Target: an electronic permittivity of 8.62, give or take 0.20. Candidates: 12 crystals that contain magnesium. Method: r2SCAN in the unnamed code, one crystal per run.

Earlier calculations give the band gap for each candidate, as follows.

```
candidate,band gap (eV)
MgCdSeS (Pmm2),2.2
Mg2AlAgS4 (I-42m),2.9
MgSiAs2 (I-42d),1.5
MgTaNbO6 (P-42_1m),2.8
Mg2SiGeO6 (R3),5.6
Mg2GeSnAsP3 (P1),1.7
MgCd2HgS4 (I-42m),1.6
MgZnTeSe (Cc),2.4
Mg2GaAuS4 (I-42m),1.9
Ca2MgHg3O6 (C2/m),2.7
MgTe (zinc blende),3.1
Mg2Cd2Te3Se (C2),2.0
```

In earlier results for crystals that contain magnesium, band gap and electronic permittivity mostly move in opposite directions: a larger band gap, a lower electronic permittivity. That tells us where to look.

1. First candidate: MgCd2HgS4. Its electronic permittivity comes out at 5.50.
2. Below target. Next is MgSiAs2, with a smaller band gap of 1.5 eV. Result: 8.69.

That matches the target of 8.62, so this crystal is the one, found after two runs.